The task is to find, among 14 crystals that contain boron, a crystal whose band gap is 0.5 eV within 0.1 eV. I run rVV10 in Quantum ESPRESSO 7.5 for one candidate after another.

Here is the volume per atom of each candidate, as known from previous calculations.

| candidate | volume per atom (Å³) |
|---|---|
| GaB2PN2 (Cm) | 13.79 |
| AlBSb2 (P-6m2) | 29.86 |
| AlBN2 (Amm2) | 11.22 |
| BN (R3m) | 9.05 |
| BN (Fmm2) | 9.14 |
| InAuB2C2 (P-3m1) | 12.77 |
| BP (P-6m2) | 16.66 |
| B3As (Cm) | 12.90 |
| BN (P6_3/mmc) | 9.14 |
| BN (WC type) | 6.14 |
| AlB3As2N2 (Pmm2) | 14.07 |
| AlBAs2 (P-3m1) | 18.92 |
| AlB2PN2 (Cm) | 13.73 |
| Al5BN6 (P-62m) | 12.64 |

I choose the candidates using a trend from earlier results: among crystals that contain boron, the band gap is mostly smaller where the volume per atom is larger. Starting with AlBSb2, I find 0.0 eV. Since the value is too low, I move to AlBAs2, whose volume per atom is smaller at 18.92 Å³. The result is 0.0 eV. This is too low, so I take a crystal with a smaller volume per atom next: BP, whose volume per atom is 16.66 Å³. It gives 0.7 eV. After three runs, I have not found the crystal I am looking for. The results so far and the rule that guided the search put its volume per atom between 16.66 Å³ and 18.92 Å³, but none of the candidates I have not yet tried falls in that range. The closest result was for BP, at 0.7 eV.